Biaxial strain in the (0001) plane and the in-plane stress of SiC4 (R3m)

Calculations with MACE-MPA-0 in MACE show at which biaxial strain in the (0001) plane the in-plane stress of SiC4 (R3m) comes to -13.217 GPa, within 1.000 GPa. We can compute results at -2, -1, +1 and +2 %, and at no other setting.

The search begins at -1 %, with a result of -6.999 GPa.

The value so far is too high. It is known that more stretching needs more tensile stress. The next run therefore used -2 % and gave -13.834 GPa.

The result lies within the tolerance. No further runs are needed.

The runs suggest, by interpolation, that -13.217 GPa is reached exactly at about -1.91 %.